## The biaxial strain in the (001) plane at which C (diamond) reaches a target volume per atom

For C (diamond), we search for the biaxial strain in the (001) plane at which the volume per atom equals 5.73 Å³ within 0.02 Å³. All runs use LDA in Quantum ESPRESSO. The set of possible settings consists of -2, -1, 0, +1 and +2 % and nothing in between.

We start at 0 % and obtain 5.53 Å³. The current result is too low. We use the fact that stretching a crystal usually gives it more volume and choose +1 % as the next setting. This run gives 5.63 Å³. The linear estimate from the last two runs points to about +2.0 %. We run at +2 %, the closest available setting, and obtain 5.72 Å³. This meets the target: at +2 %, the value is 5.72 Å³, close enough to 5.73 Å³ after three runs.